At which shear strain between [001] and [110] does the mean nearest-neighbour distance of NaNbO3 (P4mm) reach 2.0126 Å, within 0.0009 Å? Calculations with PBEsol in VASP answer this. The available settings are limited to 0, +1.8, +3.6 and +5.4 %.

A first calculation at 0 % yields 2.0409 Å. The starting setting lay at the limit of the range, and its value exceeded the target. All remaining candidates lay on one side of it. +1.8 % was tried next and gave 2.0145 Å. Still short of the target after a step in the right direction, the search moves on to +3.6 %: 2.0101 Å. Settings +1.8 % and +3.6 % are next to each other and their results enclose the target of 2.0126 Å. Neither is close enough. The closer of the two is +1.8 %, at 2.0145 Å. On a straight line between them, the target lies near +2.6 %.